### Biaxial strain in the (11-20) plane needed for a chosen band gap in NaTaN2 (R-3m)

Which biaxial strain in the (11-20) plane brings the band gap of NaTaN2 (R-3m) to 1.24 eV within 0.01 eV? Runs with PBEsol in Quantum ESPRESSO 7.5 answer this. The search is limited to -2.4, -1.6, -0.8 and 0 %. Runs at other settings are not possible.

At 0 %, the first run gives 1.30 eV. After a first run at the end of the range that came out too high, only one direction is left. −0.8 % gives 1.24 eV. The value is close enough. The search ends after two runs.